**Selecting from crystals of two elements by their isotopically pure lattice thermal conductivity at 300 K**

The aim is to find, among 14 crystals of two elements, a crystal whose isotopically pure lattice thermal conductivity at 300 K is 1813 W/(m K) within 50 W/(m K). We calculate one candidate after another, using r2SCAN+rVV10 in the unnamed code.

Each candidate comes with a known mean atomic mass, as listed below.

```
candidate         mean atomic mass (u)
MoSe2 (R3m)                      84.63
WTe2 (P6_3/mmc)                 146.35
MoTe2 (P6_3mc)                  117.05
MoTe2 (R3m)                     117.05
BN (zinc blende)                 12.41
MoSe2 (P6_3/mmc)                 84.63
WSe2 (R3m)                      113.93
WTe2 (R3m)                      146.35
BN (P6_3/mmc)                    12.41
WS2 (P6_3/mmc)                   82.65
MoS2 (P6_3/mmc)                  53.36
WSe2 (P6_3/mmc)                 113.93
WS2 (R3m)                        82.65
BN (wurtzite)                    12.41
```

Earlier results for crystals of two elements show that those with a higher mean atomic mass mostly have a lower isotopically pure lattice thermal conductivity at 300 K, and we use this to guide the choice.

We start with WS2 (R3m), which gives 183 W/(m K).

That is too low, so next comes a crystal with a lower mean atomic mass: BN (zinc blende), whose mean atomic mass is 12.41 u. It gives 1828 W/(m K).

The result for BN (zinc blende), 1828 W/(m K), is close enough to 1813 W/(m K). It took two runs.